The aim is to identify, among 9 crystals of space group Cm, a crystal with a formation energy within 0.050 eV/atom of -0.305 eV/atom. The formation energy is obtained with PBEsol in Quantum ESPRESSO for a single candidate at a time. The following table gives the mean atomic mass of every candidate, which is available beforehand:

```
candidate	mean atomic mass (u)
Al4In2As5P	61.93
ZnCdO2	52.45
Zr3Nb3CN5	52.87
In3AgSn	114.21
Ga3In3AsP5	65.29
Ga4SbAs2P	72.68
GeSnTe2	111.63
KLiMoO4	29.43
Ge3PbSe4	92.62
```

The choice follows a trend seen in earlier results for crystals of space group Cm, in which a higher mean atomic mass mostly goes with a higher formation energy.

The first calculation concerns KLiMoO4, and the result is -2.084 eV/atom.

A higher mean atomic mass is called for, as the last value was too low. For Ge3PbSe4, with a mean atomic mass of 92.62 u, the calculation gives -0.295 eV/atom.

This crystal is the one sought, and the search concludes after two runs.